The task is to pick, from 11 crystals of space group R3m, the one whose elastic constant C11 is 83.9 GPa within 2.0 GPa. We work through the candidates one by one, using Stillinger-Weber in LAMMPS. The table below lists the volume per atom of each candidate, taken from earlier calculations.

\begin{tabular}{lr}
\hline
candidate & volume per atom (Å³) \\
\hline
Cd2Hg6Te6SeS & 31.82 \\
Hg5Te4S & 31.74 \\
Cd5Se4S & 27.09 \\
Cd2SeS & 26.23 \\
Zn5Cd2Se7 & 24.08 \\
Zn4CdTe5 & 29.43 \\
Zn8TeSe7 & 23.59 \\
Cd2Hg5Se7 & 28.01 \\
ZnHgSe2 & 25.27 \\
Hg7Se2S5 & 25.94 \\
Zn3CdHgS5 & 21.73 \\
\hline
\end{tabular}

When we look at earlier results for crystals of space group R3m, a larger volume per atom tends to go with a lower elastic constant C11. That gives us a sensible way to choose.

We start with Zn8TeSe7. The calculation gives 129.1 GPa.

Too high. The next candidate should have a larger volume per atom, so we take Zn4CdTe5, at 29.43 Å³, and get 83.0 GPa.

This lies within the tolerance, so the search ends with this crystal.